Which of 13 crystals that contain selenium has a band gap of 3.9 eV, within 0.1 eV? The band gap is calculated with PBE+D3 in SIESTA 5.4.2, one candidate at a time.

The table lists the volume per atom of every candidate, taken from earlier calculations.

```
candidate	structure	volume per atom (Å³)
Sb4SeS3I4	Pm	31.066
Hg5Te4Se	R3m	34.107
Cd5SnSe4S2	P3m1	28.477
BiSbTe2Se	P2/m	31.706
MgZn3Se2S2	P3m1	21.830
Mg8TeSeS6	Pm	24.521
In4TeSe2S	P3m1	30.883
GaInSe2	R3m	27.734
MgCd5Se4S2	P3m1	26.759
ZnSe	wurtzite	23.307
Mg5ZnSe6	P4/mmm	20.351
BeSe	wurtzite	17.179
BiSbTe2Se	C2/m	32.351
```

Guide for crystals that contain selenium, from earlier results: a larger volume per atom mostly comes with a smaller band gap.

The first candidate is Hg5Te4Se. Its band gap comes out at 0.0 eV. Too low. Next comes BeSe, with a smaller volume per atom of 17.179 Å³, giving 3.9 eV. Target met: BeSe gives 3.9 eV, after two runs.